**Which of the crystals of four elements has the wanted minimum direct gap**

Problem: which of the 15 crystals of four elements has a minimum direct gap of 1.3 eV, to within 0.1 eV? The minimum direct gap is calculated with PBEsol in ABINIT 10.8.3, one candidate at a time.

From earlier calculations, the formation energies of the candidates are as follows.

```
candidate	formation energy (eV/atom)
K2GeSnO4 (C2)	-1.61
LuCuIN (P3m1)	-0.87
BaZn2AsP (P3m1)	-0.64
YAl2InO6 (R32)	-2.84
YGa2InN4 (R3m)	-0.43
AlInCu2O4 (P2/m)	-1.57
Ba2TiSnO6 (Fm-3m)	-2.75
ScAlCu2O4 (P-3m1)	-2.20
Rb2Li2Br2O (I4/mmm)	-1.57
LaLuAl2O6 (I-42m)	-3.35
AlGa2In2P5 (R3m)	-0.33
HfSi2SnO8 (I-4m2)	-2.72
TiSiN2O (Cc)	-1.80
AlGaInAs3 (Imm2)	-0.30
MgZrAl2O6 (P4/mmm)	-2.77
```

In earlier results for crystals of four elements, the formation energy and minimum direct gap mostly move in opposite directions, a higher formation energy going with a smaller minimum direct gap. This shapes the choice.

We begin with AlGa2In2P5, which gives 0.7 eV. Since the value falls short of the target, we choose a lower formation energy: LuCuIN (-0.87 eV/atom), which gives 1.2 eV. This crystal therefore meets the requirement, which ends the search.